Here the biaxial strain in the (001) plane is varied until the calculated density of TeO2 (P4_12_12) lies within 0.010 g/cm³ of 5.327 g/cm³. All runs use PET-OMat-S in UPET. Calculations are limited to a fixed set of settings, namely 0, +1, +2 and +3 %.

A first calculation at 0 % yields 5.605 g/cm³. It is known that stretching a crystal usually lowers its density. With the value so far too high, the workflow continues on the side this indicates and calculates +2 %, which yields 5.421 g/cm³. A straight line through the last two runs reaches the target at about +3.0 %. The nearest available setting is +3 %, which gives 5.330 g/cm³. The value is close enough to the target, and the workflow ends the search at this point.